For Fe4CoPt3 (I4/mmm), a volume per atom of 13.63 Å³ is targeted, with a tolerance of 0.02 Å³. The biaxial strain in the (001) plane is varied, and each setting is calculated with PET-OMat-S in UPET 0.3.1. The search is restricted to -1.2, 0, +1.2 and +2.4 %, since runs are possible at these settings alone.

Starting at −1.2 %, the calculation returns 13.24 Å³.

The last result was too low. The correction follows from the fact that stretching a crystal usually gives it more volume. The next run was made at +1.2 %. This gave 13.50 Å³.

The last two runs suggest, by a linear estimate, a setting of about +2.4 %. The closest available one is +2.4 %. It gives 13.63 Å³.

With this result, the target of 13.63 Å³ is met within the tolerance. The search is complete.